Finding a crystal with a chosen change in volume per atom among point defects in crystals that contain molybdenum

Among 10 point defects in crystals that contain molybdenum, I looked for one with a change in volume per atom of 1.644 %, within 0.400 %. I calculated the change in volume per atom with optB88-vdW in CP2K 2026.2, one candidate at a time.

Here are the candidates with their distance to the site's neighbours, as found in earlier calculations:

```
candidate   crystal structure                                                              defect  mean distance to neighbours (Å)
ReWMo2S8                 Imm2                                                             12.5% N                           2.0420
NbMoS4                  P-6m2  Re-doped, +3% biaxial strain in the (0001) plane, cell of 24 atoms                           2.4316
NbMoSe4                 P-6m2                                                            6.25% Sb                           2.7835
Mg2MoN2Cl               P-6m2                                          Bi-doped, cell of 24 atoms                           2.4772
Mo2SeS3                  P3m1                                           P-doped, cell of 24 atoms                           2.4290
WMoTe2Se2                  Pm                                                               25% I                           2.9130
WMoSe3S                  P3m1                                          Br-doped, cell of 36 atoms                           2.6833
W3MoTe2Se6               Pmm2                                          Sb-doped, cell of 24 atoms                           2.7923
W3MoTe4Se4                 Pm                                                              25% Br                           2.6440
TaWMo2Si8                Pmmm                                                            12.5% In                           2.8217
```

For point defects in crystals that contain molybdenum, the earlier data suggest a pattern: the distance to the site's neighbours and the change in volume per atom mostly rise together. So when I needed a larger change in volume per atom, I looked at candidates with a larger distance to the site's neighbours.

I calculated WMoTe2Se2 with 25% I first. The result was 6.325 %.

The result was above the target, so the next run was W3MoTe4Se4 with 25% Br, with its smaller distance to the site's neighbours of 2.6440 Å. It gave −2.903 %.

A straight line through the last two results puts the target at a distance to the site's neighbours of about 2.7765 Å. Of the candidates left, NbMoSe4 with 6.25% Sb comes nearest with 2.7835 Å, and it gave −0.249 %.

A linear estimate from the last two results points to a distance to the site's neighbours of about 2.8830 Å. Among those left, TaWMo2Si8 with 12.5% In with 2.8217 Å comes closest, and its result was 6.108 %.

To bring the value down, I turned to a crystal with a smaller distance to the site's neighbours. That was Sb-doped W3MoTe2Se6, at 2.7923 Å, which gave −0.005 %.

After five runs, I stopped the search without a match. Judging from the results so far and the rule that guided the search, the wanted crystal should have a distance to the site's neighbours between 2.7923 Å and 2.8217 Å, but none of the untried candidates lies in that range. The closest result was that of Sb-doped W3MoTe2Se6, at −0.005 %.